**Search over biaxial strain in the (001) plane for the target density of W3Mo5 (C2)**

At which biaxial strain in the (001) plane does the density of W3Mo5 (C2) reach 13.788 g/cm³, within 0.040 g/cm³? We answer this with EAM calculations in LAMMPS. The available runs cover -2.4, -1.2, 0, +1.2 and +2.4 % and no other settings.

At 0 %, the first calculation yields 13.574 g/cm³.

The value so far is too low. Since stretching a crystal usually lowers its density, the search moves to -1.2 %, which gives 13.761 g/cm³.

With the result inside the tolerance around the target of 13.788 g/cm³, the search finishes after two runs.